**Adjusting the strain along [111] under uniaxial stress to reach a target volume per atom in AlN (zinc blende)**

The task is to find the strain along [111] under uniaxial stress at which AlN (zinc blende) has a volume per atom of 10.49 Å³, within 0.01 Å³. For this, calculations are made with MEAM in LAMMPS 22 Jul 2025. For this question, the settings at which runs can be carried out are 0, +0.8, +1.6 and +2.4 %, and no others.

The search is started at 0 %, where 10.40 Å³ is obtained. So far the result is too low. It is known that stretching a crystal usually gives it more volume. Accordingly, +0.8 % is tried next, and 10.43 Å³ is obtained. A linear estimate from the last two runs puts the target at about +2.40 %. Since the nearest setting that can be used is +2.4 %, the next run is made there. It gives 10.49 Å³. The result is close enough to the target, 10.49 Å³, and no further runs are needed. In total, three runs were made.